**Finding the biaxial strain in the (0001) plane at which Y2O3 (P-3m1) reaches a target volume per atom**

In this protocol the biaxial strain in the (0001) plane is varied until the volume per atom of Y2O3 (P-3m1), calculated with r2SCAN in the unnamed code, matches 13.72 Å³ within 0.01 Å³. Only the settings 0, +0.8, +1.6 and +2.4 % are admissible in the runs, which means that the search proceeds over these values alone.

We begin at 0 %, where the calculation yields 13.53 Å³. As the current result is too low and stretching a crystal usually gives it more volume, the search continues on the side this indicates, with +1.6 %. That run gives 13.72 Å³. The result therefore agrees with the target of 13.72 Å³ within the tolerance, and no further runs are needed.